# Share of C replaced by Sn as a means to set the lattice parameter a of C (diamond)

At which share of C replaced by Sn does the lattice parameter a of C (diamond) reach 6.3813 Å, within 0.0700 Å? We answer this with PBEsol calculations in the unnamed plane-wave code. Calculations are available only at 0, 12.5, 50, 87.5 and 100 %.

The first run, at 12.5 %, gives 3.9939 Å. This is too low, and one run does not show the direction, so a second run follows at 0 %. It gives 3.5537 Å.

A straight line through the last two runs reaches the target at about 80 %. The nearest available setting, 87.5 %, gives 6.1669 Å. Linear estimation puts the target at about 95 %. The nearest setting available is 100 %, giving 6.5400 Å. Between the adjacent settings 87.5 % and 100 %, the result crosses the target of 6.3813 Å without either falling within tolerance. 100 % is closest, with 6.5400 Å. Linear interpolation gives about 95 %.